Screening crystals that contain strontium by volume per atom

This section describes a search over 10 crystals that contain strontium. The target is a volume per atom of 45.43 Å³, with a tolerance of 0.60 Å³, and each volume per atom is computed with PBE in VASP, one candidate at a time.

Each candidate's mean atomic mass is already available and is shown in the table.

```json
[
  {"candidate": "SrNi9As2P3 (P6_3/mmc)", "mean atomic mass (u)": 57.24},
  {"candidate": "NaSr4Fe10P10 (I4/m)", "mean atomic mass (u)": 49.67},
  {"candidate": "Sr2H2BrCl (P4mm)", "mean atomic mass (u)": 48.77},
  {"candidate": "K5Sr2Bi3 (I4/mmm)", "mean atomic mass (u)": 99.77},
  {"candidate": "Sr2YRuO6 (R-3)", "mean atomic mass (u)": 46.12},
  {"candidate": "NaSrIn3P4 (P-43m)", "mean atomic mass (u)": 64.33},
  {"candidate": "Sr2CuTeO6 (I4/m)", "mean atomic mass (u)": 46.24},
  {"candidate": "Sr2TiNbSe6 (P4/mmm)", "mean atomic mass (u)": 78.98},
  {"candidate": "Sr3AlAs3 (Cmce)", "mean atomic mass (u)": 73.52},
  {"candidate": "SrCaTi2O6 (I-42m)", "mean atomic mass (u)": 31.94}
]
```

Earlier results suggest a useful rule for crystals that contain strontium: those with a higher mean atomic mass mostly have a larger volume per atom. The search followed this rule. Our first candidate, Sr2H2BrCl, gives a volume per atom of 21.26 Å³. To bring the value up, we take K5Sr2Bi3, which has a higher mean atomic mass (99.77 u). This gives 45.14 Å³. This crystal therefore meets the requirement, which completes the search after two runs.